Calculations with MACE-MPA-0 in MACE, carried out for one candidate at a time, are used to find which of 11 crystals of three elements has a longitudinal speed of sound of 2.731 km/s within 0.200 km/s.

The mean atomic mass of each candidate is already known and is listed below.

```
candidate              mean atomic mass (u)
ZnBe3O4 (I-42m)                       19.55
SrInSn (P6_3/mmc)                    107.05
Hf2SeN (Pmm2)                        112.49
GdLuO3 (P-3m1)                        76.04
CaZn3O4 (I-42m)                       37.53
Na3LiBr4 (P-43m)                      49.44
Cr4BC (I422)                          38.47
Ni2CuO3 (Cmmm)                        38.15
LiTbBi (half-Heusler)                124.95
NbGaC2 (R3m)                          46.66
Li2InNi (F-43m)                       46.85
```

In earlier work on crystals of three elements, crystals with a higher mean atomic mass were mostly found to have a lower longitudinal speed of sound. The search uses this tendency to select candidates.

1. The search begins with CaZn3O4, whose longitudinal speed of sound comes out as 5.656 km/s.
2. A result above the target calls for a crystal with a higher mean atomic mass. The next candidate, SrInSn (107.05 u), gives 3.404 km/s.
3. As the result exceeds the target, the next candidate has a higher mean atomic mass. This is Hf2SeN, at 112.49 u, which gives 4.565 km/s.
4. Contrary to the guide, the result for Hf2SeN lies further from the target. The mean atomic mass alone does not decide the outcome, so the search proceeds. As the result exceeds the target, the next candidate has a higher mean atomic mass. This is LiTbBi, at 124.95 u, which gives 2.766 km/s.

This crystal thus meets the target of 2.731 km/s within the tolerance and ends the search after four runs.